This search looks for a crystal with a maximum zone-centre phonon frequency without LO shift of 606 cm⁻¹, within 20 cm⁻¹, among 15 crystals that contain yttrium. The maximum zone-centre phonon frequency without LO shift is calculated with PET-MAD-S 1.6 in UPET, one candidate at a time. Each candidate has a volume per atom from earlier calculations. These values are collected in the following table.

| candidate | structure | volume per atom (Å³) |
|---|---|---|
| YSc2InN4 | I-4m2 | 12.564 |
| YAu | CsCl type | 23.307 |
| YIn2N3 | P-3m1 | 13.173 |
| Y4AlN5 | R-3m | 13.403 |
| YSc2As3 | P4/mmm | 22.051 |
| LaYNi2S6 | P4/mmm | 17.885 |
| Y2GaIn3N6 | Cm | 15.685 |
| Y3MgN | Pm-3m | 23.077 |
| CsY2CuS4 | Cmcm | 24.349 |
| LaYCuS4 | I4mm | 20.305 |
| LiY6Sc | P-6m2 | 30.520 |
| Y6ScInN8 | C2/m | 14.031 |
| YMg | CsCl type | 27.758 |
| YH2F | P4/mmm | 19.632 |
| YGa6InN8 | P-42m | 12.626 |

In earlier results for crystals that contain yttrium, the volume per atom and the maximum zone-centre phonon frequency without LO shift mostly move in opposite directions. Candidates with a larger volume per atom are therefore expected to have a lower maximum zone-centre phonon frequency without LO shift. This guides the choice.

The search starts with LiY6Sc. The result is 255 cm⁻¹. The value is too low. YAu is calculated next, because its volume per atom of 23.307 Å³ is smaller. The result is 96 cm⁻¹. The rule of thumb fails for YAu, whose result moved away from the target. This shows that the volume per atom does not explain everything. The search proceeds. Since the value is too low, the next crystal needs a smaller volume per atom. Y4AlN5 has a volume per atom of 13.403 Å³. Its calculated value is 617 cm⁻¹. This crystal meets the tolerance. The search among candidates is complete.